Which of the 8 crystals of space group C2 has a band gap of 1.086 eV, within 0.200 eV, is found by calculating candidates in turn with PBE in VASP. The structures used here are those relaxed with PBEsol.

The table below gives the known mean atomic mass of each candidate.

| candidate | mean atomic mass (u) |
|---|---|
| Zn6Te5Se | 92.4 |
| Sn3CO8 | 41.3 |
| FePdSn3Pb | 120.9 |
| Ge3CO8 | 29.8 |
| Si3CO8 | 18.7 |
| SiGe3O8 | 31.2 |
| LiTaP3HO10 | 27.6 |
| TaInAs | 123.6 |

In earlier results for crystals of space group C2, the mean atomic mass and the band gap mostly move in opposite directions: a higher mean atomic mass, a smaller band gap. This trend guides the search among the candidates.

The search begins with Ge3CO8, which gives 3.483 eV. Too high, so a higher mean atomic mass is chosen: Zn6Te5Se, at 92.4 u. Result: 1.222 eV. This crystal meets the target 1.086 eV within the tolerance, so it is the one sought. The search ends after two runs.